Out of 13 crystals of three elements, we look for one with a band gap of 2.677 eV, within 0.100 eV, and compute the band gap one candidate at a time with SCAN in VASP. We take the crystal structures as relaxed beforehand with PBEsol, and compute everything here on top of them.

The table gives the mean atomic mass of each candidate, which we know from the start:

\begin{tabular}{lr}
\hline
candidate & mean atomic mass (u) \\
\hline
Y3InN4 (I4/mmm) & 54.7 \\
BaPbBr6 (R-3m) & 103.0 \\
ScInN2 (R3m) & 46.9 \\
HfPtSi (Pnma) & 133.9 \\
LiCrO2 (C2/m) & 22.7 \\
Ga4SbAs3 (P-43m) & 78.2 \\
CuRhO2 (R-3m) & 49.6 \\
ScIn3O6 (R3) & 48.5 \\
NbVO4 (Pc) & 34.6 \\
Eu2Al3In (R-3m) & 83.3 \\
InBSb2 (P3m1) & 92.3 \\
NaVS2 (R3m) & 34.5 \\
Mg4ZnO5 (C2/m) & 24.3 \\
\hline
\end{tabular}

If we look at earlier results for crystals of three elements, a higher mean atomic mass mostly comes with a smaller band gap. We choose the next candidate with that in mind.

1. Our first calculation, for Ga4SbAs3, gives a band gap of 0.182 eV.
2. That is too low, so we pick a crystal with a lower mean atomic mass: LiCrO2, at 22.7 u, which gives 2.731 eV.

That matches what we want, so this crystal is our answer.